We look for a crystal with a mean nearest-neighbour distance of 2.235 Å, allowing 0.020 Å. There are 11 candidates, all crystals of space group P-3m1. The calculations use r2SCAN in GPAW 26.7.0, one candidate at a time.

The candidates and their known mean atomic mass are listed here.

```
candidate   mean atomic mass (u)
MgZn2O3                       34
GaAlAs2                       62
PdIr5                        178
TaMoN2                        76
Hf3TiNb2N6                    71
Al2PN                         25
Fe3Co2Pt                      80
PdPtTe2                      139
CaMg2N2                       23
ZrMoN2                        54
Zn2CdSb2                      97
```

Earlier results for crystals of space group P-3m1 show that a higher mean atomic mass mostly goes with a larger mean nearest-neighbour distance. We use this to choose.

The calculation for Zn2CdSb2 comes first. It gives a mean nearest-neighbour distance of 2.790 Å. The result is above the target. We pick a crystal with a lower mean atomic mass. This is CaMg2N2, at 23 u. It gives 2.214 Å. Draw a straight line through the last two results. It meets the target at a mean atomic mass of about 26 u. So we try Al2PN, whose mean atomic mass is 25 u. It gives 2.204 Å. The result for Al2PN moved away from the target. This goes against the rule of thumb. So the mean atomic mass is not all that counts. The search goes on. Since the value is too low, MgZn2O3 is chosen next for its higher mean atomic mass of 34 u. It yields 2.118 Å. This is further from the target, not closer. So the mean atomic mass is not the only factor. We go on with the search after MgZn2O3. Next, ZrMoN2 was chosen for its higher mean atomic mass of 54 u, since the previous value was too low. It yields 2.224 Å. This crystal matches the target. The search ends.